**Search over pressure for a target density of ReWS4 (P-6m2)**

The question is which pressure brings the density of ReWS4 (P-6m2) to 8.00 g/cm³ within 0.03 g/cm³. It is answered by runs with rev-vdW-DF2 in VASP. Results can be obtained at 0, 1.5, 3 and 4.5 GPa only.

At 0 GPa, the first calculation gives 7.73 g/cm³.

So far the value is too low. It is known that pressure raises the density. This points to 1.5 GPa as the next setting. The result is 8.01 g/cm³.

This meets the target of 8.00 g/cm³. The search took two runs.